This section looks at the band gap of BP (zinc blende). We look for the strain along [110] under uniaxial stress where it equals 1.579 eV, within 0.009 eV. All runs use MS2 in GPAW. The crystal structures were relaxed with PBEsol before these calculations. The runs are limited to -1.5, -1, -0.5 and 0 %.

At 0 %, the first run gives 1.699 eV.

The search started at one end of the range, and the result was too high. That leaves only the settings on one side. I chose −1 % for the next run. The result was 1.577 eV. This result is within the tolerance. The search took two runs in total.